The runs below search 15 crystals that contain aluminium for one whose minimum direct gap is 1.88 eV, allowing 0.10 eV either way. Each run covers one candidate and uses PBEsol in SIESTA. The crystal structures had been relaxed with PBE before these calculations were made.

The search uses the mean atomic mass of each candidate, already known and given in this table.

\begin{tabular}{lr}
\hline
candidate & mean atomic mass (u) \\
\hline
LaYAl2O6 (I-42m) & 37.8 \\
CaYAlO4 (I4mm) & 31.4 \\
Zn4AlInO7 (P6\_3/mmc) & 39.6 \\
Al2BAsN4 (Pm) & 24.5 \\
AlGa5N6 (P3m1) & 38.3 \\
Al3GaAs3P (R3m) & 50.8 \\
Al3GaO6 (Cm) & 24.7 \\
Al3InSb2P2 (Cm) & 62.7 \\
AlBN2 (Cm) & 16.5 \\
LaAl2BiO6 (I-42m) & 49.8 \\
NbAlO4 (P-4m2) & 30.6 \\
AlBiO3 (cubic perovskite) & 56.8 \\
ZnAl2O4 (spinel) & 26.2 \\
La2ScAlO6 (R-3) & 44.6 \\
Al2In3As4P (R3m) & 72.9 \\
\hline
\end{tabular}

Among crystals that contain aluminium, earlier results suggest that the minimum direct gap mostly falls as the mean atomic mass rises. The search uses this to choose the next candidate. AlBN2 is calculated first, with a result of 3.35 eV. That is above the target. The next candidate therefore has a higher mean atomic mass: LaYAl2O6, at 37.8 u, which gives 3.59 eV. The result for LaYAl2O6 moved away from the target, against the rule of thumb. So the mean atomic mass is not all that counts, and the search continues. To bring the result down, the search picks a crystal with a higher mean atomic mass: AlBiO3 (56.8 u). It gives 1.87 eV. This crystal fits the search, and no further candidates are needed.